I looked for a crystal among 11 crystals of space group P4_2/mnm that contain oxygen with a lattice parameter a of 4.87 Å, give or take 0.02 Å. Each candidate was calculated in turn with PET-OMat-S in UPET 0.3.1. For each candidate the mean atomic mass is already known and given here.

\begin{tabular}{lr}
\hline
candidate & mean atomic mass (u) \\
\hline
ZrO2 & 41 \\
BeO & 13 \\
Ta2CoO6 & 57 \\
CaTa2O6 & 55 \\
GeO2 & 35 \\
MgTa2O6 & 54 \\
PbO2 & 80 \\
SiO2 & 20 \\
Ta2CuO6 & 58 \\
SnO2 & 50 \\
HfO2 & 70 \\
\hline
\end{tabular}

In earlier results for crystals of space group P4_2/mnm that contain oxygen, the lattice parameter a is mostly larger when the mean atomic mass is higher. This trend guides the choice.

First candidate: PbO2, with 5.10 Å. Since the result is above the target, I picked Ta2CuO6, with a lower mean atomic mass of 58 u. Its result is 4.83 Å. Since the result is below the target, I picked HfO2, with a higher mean atomic mass of 70 u. Its result is 4.86 Å. This crystal fits the target within the tolerance, and I stopped the search after three runs.